## Finding the pressure that gives a target band gap for Si5GeN8 (I-4)

The aim is the pressure at which Si5GeN8 (I-4) has a band gap of 3.587 eV (tolerance 0.010 eV). Runs were done with LDA in GPAW 26.7.0. The structures had been relaxed with PBEsol beforehand. Only 0, 4, 8 and 12 GPa can be run, and nothing in between.

A first run at 0 GPa yields 3.500 eV.

Too low at the extreme setting means the remaining settings are all on one side. The next run uses 4 GPa and returns 3.580 eV.

This meets the target within the tolerance. Total: two runs.